The search varies the biaxial strain in the (100) plane until the volume per atom of Ca2GeO4 (I4/mmm) matches 11.86 Å³ within 0.02 Å³, using PBEsol in Quantum ESPRESSO. Runs are possible at -0.75, 0, +0.75 and +1.5 % only.

The initial setting is 0 %, and the result is 11.63 Å³. The current value is too low. It is known that stretching a crystal usually gives it more volume. This points the search to +1.5 %, and the run there gives 11.87 Å³. This result is close enough to 11.86 Å³, and the search ends after two runs. Between the runs, interpolation gives about +1.438 % for exactly 11.86 Å³.